## The pressure at which YSc2N3 (Immm) attains a given mean nearest-neighbour distance

Calculations with PET-OMAD-S in UPET serve to find the pressure at which the mean nearest-neighbour distance of YSc2N3 (Immm) equals 2.2461 Å within 0.0010 Å. Calculations are available only at 0, 2, 4, 6 and 8 GPa.

A first calculation at 0 GPa gives 2.2539 Å. It is known that pressure usually brings the atoms closer together. As the current value is too high, the next run uses 4 GPa and gives 2.2385 Å. By a linear estimate from the last two runs, the target lies at about 2.0 GPa. The nearest setting, 2 GPa, yields 2.2460 Å. With this value inside the tolerance, no further runs are needed.